### Density of states near the Fermi level of TiTaAl6 (Cmmm) as a function of biaxial strain in the (010) plane

The aim of this series of runs is to find the biaxial strain in the (010) plane at which the density of states near the Fermi level of TiTaAl6 (Cmmm) reaches 0.325 states/eV per atom, within 0.005 states/eV per atom. Each run is a PBE calculation in GPAW 26.7.0. Calculations in this data set can be run only at -3, -1.5, 0, +1.5 and +3 %, and no intermediate settings are available.

Starting at 0 %, the value obtained is 0.299 states/eV per atom.

Being too low, this first value calls for a second run to find the direction. At +1.5 % the result is 0.325 states/eV per atom.

This meets the target of 0.325 states/eV per atom within the tolerance, and the search stopped after two runs in total.